For MgZnTe2 (R3m), I need the pressure that brings the volume per atom to 30.6 Å³, within 0.1 Å³. The runs use PBEsol in VASP. Only 0, 0.5, 1 and 1.5 GPa can be computed, so I stay with those.

Starting point 1.5 GPa. Result: 29.6 Å³. Current result: too low. Because pressure lowers the volume per atom, the next setting is 1 GPa. It gives 29.9 Å³. A straight line through the last two runs reaches the target at about -0.17 GPa. The nearest setting available is 0 GPa, which gives 30.6 Å³. That is within the tolerance, so I stop here.